Question: at what biaxial strain in the (111) plane does the minimum direct gap of SrTiO3 (cubic perovskite) reach 2.076 eV, within 0.008 eV? I answered this with PBEsol calculations in VASP. Only -3, -2, -1 and 0 % can be run, and nothing in between.

First run, at −3 %: 2.006 eV. Result of the first run is too low, and it was taken at the outermost setting. The search therefore continues on the only side left, with −1 %, giving 2.128 eV. A straight-line estimate through the last two runs gives about −1.9 %. Running the nearest setting, −2 %, yields 2.074 eV. That is close enough to 2.076 eV to be within the tolerance, so no further runs are needed.